We search 16 crystals that contain tin for one with a minimum direct gap of 1.701 eV, within 0.100 eV, computing candidates one by one with PBE in CP2K.

For each candidate, the mean nearest-neighbour distance from earlier calculations is as follows.

| candidate | mean nearest-neighbour distance (Å) |
|---|---|
| SnPbB2O6 (R-3) | 1.5830 |
| CsSnI2Cl (Pmmm) | 3.2498 |
| Ba2CaSn3O9 (Amm2) | 2.2231 |
| CdSnPb4Te6 (P-3m1) | 3.2178 |
| CsSnI2Cl (P4/mmm) | 3.2441 |
| Zn2CdSnO4 (Pm) | 2.0739 |
| HfSnO4 (I4_1/amd) | 1.9864 |
| Hf3SnS8 (I-42m) | 2.5074 |
| SiSnCO6 (P2) | 1.5372 |
| GeSnTeSe (P1) | 2.7588 |
| Rb2SrSnBr6 (P2_1/c) | 3.1191 |
| Tl2SnPbI6 (P4/mmm) | 3.3859 |
| ZrHfSn2O8 (I-4) | 2.0326 |
| SnPb6S7 (R-3) | 2.9768 |
| SnO2 (P6_3/mmc) | 1.9351 |
| SnSiO4 (I-4m2) | 1.8481 |

Guiding the search is a trend seen earlier in crystals that contain tin, whose members with a larger mean nearest-neighbour distance mostly show a smaller minimum direct gap.

Starting from SiSnCO6, the calculated minimum direct gap is 2.511 eV. Too high. Moving to a larger mean nearest-neighbour distance, we try ZrHfSn2O8 (2.0326 Å) and get 3.005 eV. The result of ZrHfSn2O8 moved away from the target, against the rule of thumb, so mean nearest-neighbour distance is not all that counts. The search continues. With the result too high, we turn to GeSnTeSe, which has a larger mean nearest-neighbour distance (2.7588 Å). Result: 0.217 eV. A linear estimate based on the last two results gives a mean nearest-neighbour distance of about 2.3723 Å. Of the remaining crystals, Hf3SnS8 is closest at 2.5074 Å, and its result is 1.319 eV. A straight line through the last two results puts the target at a mean nearest-neighbour distance of about 2.4203 Å. Of the candidates left, Ba2CaSn3O9 comes nearest with 2.2231 Å, and it gives 0.410 eV. Contrary to the rule of thumb, Ba2CaSn3O9 moved further from the target. Mean nearest-neighbour distance alone does not decide the outcome, and we carry on. Since the result falls short, the next pick has a smaller mean nearest-neighbour distance: Zn2CdSnO4 at 2.0739 Å, yielding 1.742 eV. This crystal is the one sought, so the search ends after six runs.